# Finding the biaxial strain in the (001) plane that gives Ga6As5P (Cm) a chosen mean nearest-neighbour distance

Which biaxial strain in the (001) plane gives Ga6As5P (Cm) a mean nearest-neighbour distance of 2.4135 Å, within 0.0010 Å? We find out by calculation with MACE-MPA-0+D3(BJ) in MACE. Only the settings -2.25, -1.5, -0.75 and 0 % are open to us.

The first run, at -0.75 %, gives 2.4051 Å.

At this point the value is too low. A known fact helps here: stretching a crystal usually moves its atoms apart. It points the search toward 0 %. The value for 0 % is 2.4134 Å.

This meets the target within the tolerance. The search took two runs.